Which of the films with (11-20) faces has the ionisation energy we want

Which of these 8 films with (11-20) faces has an ionisation energy of 3.9 eV, within 0.1 eV? We find out by calculating ionisation energy for one candidate after another with HSE06+D3(BJ) in VASP. The structures themselves were relaxed beforehand with r2SCAN.

Earlier calculations give us the band gap for each candidate, listed here:

\begin{tabular}{lrrr}
\hline
candidate & crystal structure & film & band gap (eV) \\
\hline
Al2GaIn2P5(11-20) & R3m & 8.0 Å & 2.1 \\
Ga3In2As4P(11-20) & R3m & 6.1 Å & 1.0 \\
ZnHgTeSe(11-20) & P3m1 & 8.6 Å & 1.9 \\
ZnSe(11-20) & wurtzite & 8.1 Å & 3.2 \\
InGaZnO4(11-20) & R3m & 8.2 Å & 3.0 \\
In2SbP(11-20) & P3m1 & 8.9 Å & 1.7 \\
BaAgAs(11-20) & P6\_3/mmc & 6.8 Å & 0.5 \\
CdHgSeS(11-20) & R3m & 8.6 Å & 1.9 \\
\hline
\end{tabular}

Looking at earlier results for films with (11-20) faces, we see that a larger band gap usually comes with a higher ionisation energy. That tells us where to look. We start with CdHgSeS(11-20), and its ionisation energy comes out at 6.2 eV. The value being too high, the search turns to BaAgAs(11-20), which has a smaller band gap (0.5 eV). Its calculated value is 3.9 eV. That matches the target of 3.9 eV within the tolerance, so this crystal is the one we wanted.